**Finding the number of layers that gives MoTeSe (P-3m1) a set band gap**

SIESTA calculations with vdW-DF-cx guide the search. The target is a band gap of 0.688 eV for MoTeSe (P-3m1), within 0.040 eV. We vary the number of layers. The runs exist for 1, 2, 3 and 4 layers, and for no other settings.

We start at 4 layers. The result is 0.486 eV.

With the first run placed at the extreme end of the range and its result too low, the search could only move in one direction. 3 layers was therefore tried next, giving 0.511 eV.

The last step goes the right way but not far enough. We move on to 2 layers. It gives 0.670 eV.

This is close enough. We end the search here.